Which of the crystals of three elements has the wanted minimum direct gap

The task is to find, among 12 crystals of three elements, a crystal with a minimum direct gap of 1.599 eV, within 0.100 eV. We calculate the minimum direct gap for one candidate after another, with r2SCAN in VASP. Before these calculations, the structures were relaxed with a different method, PBEsol.

The table below lists the mean atomic mass of each candidate, which is already known.

```
candidate	structure	mean atomic mass (u)
SiPb2Se4	P2_1/c	108
MgCdS2	R3m	50
AlIn5N6	P31m	57
LiAuTe4	P2/c	119
ZrHfSe4	P-4m2	98
Zn3In2O6	R3m	47
AlB2N3	Cm	15
Al3As2N	I-4m2	41
Y2AsN	P3m1	67
Mg3Cd2O5	I-4m2	38
GeSiC2	R3m	31
TiSi5C6	P3m1	22
```

In earlier results for crystals of three elements, crystals whose mean atomic mass is higher mostly have a minimum direct gap that is smaller. This gives us a reasonable order in which to try the candidates.

The calculation for Al3As2N comes first and gives 0.698 eV. The result is below the target. We therefore choose a candidate with a lower mean atomic mass, namely TiSi5C6 at 22 u, and obtain 1.639 eV. The result lies within the tolerance, which makes this the crystal sought. No further candidates need to be checked.